**Finding the strain along [010] under uniaxial stress that gives Sb2Se3 (Pnma) a chosen minimum direct gap**

This section searches for the strain along [010] under uniaxial stress that gives Sb2Se3 (Pnma) a minimum direct gap of 0.77 eV, within 0.01 eV, using PBE+D3(BJ) in VASP. In this workflow the setting can take the values 0, +1, +2 and +3 % and nothing in between.

Our first setting is +3 %. The result is 0.72 eV.

The first run used the setting at one end of the available range, and its result was too low. That leaves only the settings on one side, so the workflow moves on to +2 %, which gives 0.77 eV. This meets the target within the tolerance, and the search is complete after two runs.